# Finding the pressure that gives As (Cmce) a chosen lattice parameter c

We want to know at which pressure the lattice parameter c of As (Cmce) reaches 4.18 Å, within 0.01 Å. We answer this with LDA calculations in SIESTA. Runs are available at 0, 0.5, 1 and 2 GPa and at no other settings.

We begin at 0 GPa and obtain 4.28 Å. The value obtained so far is too high. Since pressure usually shortens the lattice parameters, the next run uses 1 GPa, which gives 4.22 Å.

From the last two results, a linear estimate places the target at roughly 1.67 GPa. The run at 2 GPa, the nearest available setting, yields 4.17 Å. The run at 2 GPa gives 4.17 Å, which meets the target of 4.18 Å. The search took three runs.